## Which pressure brings Ga3In2As4P (R3m) to the target volume per atom?

At which pressure does the volume per atom of Ga3In2As4P (R3m) come to 23.426 Å³, within 0.090 Å³? We answer this with PET-MAD-S 1.6+D3(BJ) calculations in UPET 0.3.1. We can only run the calculation at 0, 2, 4 and 6 GPa.

The first run, at 0 GPa, gives 24.152 Å³. With the value too high at this point, the physics helps: pressure lowers the volume per atom. Following that, the next setting is 4 GPa, which gave 22.837 Å³. Drawing a straight line through the last two results puts the target at about 2.2 GPa. We run at 2 GPa, the closest setting available, and get 23.445 Å³. This is close enough to the target of 23.426 Å³, and the search ends after three runs.